Finding the pressure at which Sr2NiMoO6 (Fm-3m) reaches the wanted density

I wanted to find the pressure at which Sr2NiMoO6 (Fm-3m) has a density of 6.79 g/cm³ (tolerance 0.05 g/cm³), so I ran the unnamed code with PBEsol at several settings. The settings available to me are -2, 0, 4.2, 9, 18 and 30 GPa, and nothing in between.

At 0 GPa, the first result was 5.95 g/cm³. The value so far was too low. Since pressure raises the density, I knew which side to go to, and the next run at 4.2 GPa gave 6.10 g/cm³.

From a linear estimate based on the last two results, the target should lie near 23.5 GPa. I ran the closest available setting, 18 GPa, and got 6.51 g/cm³. A linear estimate from the two latest runs gives about 27.4 GPa. The nearest available setting is 30 GPa, and there the result was 6.81 g/cm³. This is close enough to 6.79 g/cm³, and the search ended with that run.

Listed in the order I made them, these are all the runs mentioned above.

```
pressure (GPa)  density (g/cm³)
0                          5.95
4.2                        6.10
18                         6.51
30                         6.81
```